Finding the biaxial strain in the (010) plane that gives Na2SiO3 (Cmc2_1) a chosen in-plane stress

The question here is at which biaxial strain in the (010) plane the in-plane stress of Na2SiO3 (Cmc2_1) reaches -2.945 GPa, within 0.300 GPa. We answer it with PBEsol calculations in VASP. The list of possible settings is short: -2.4, -1.2, +1.2 and +2.4 %. Nothing outside that list can be run.

First we try -1.2 %. The result is -1.420 GPa.
The result is too high. It helps to recall that more stretching needs more tensile stress. Following that, we try -2.4 %, which gives -2.930 GPa.
This is close enough to -2.945 GPa, and we can stop after two runs.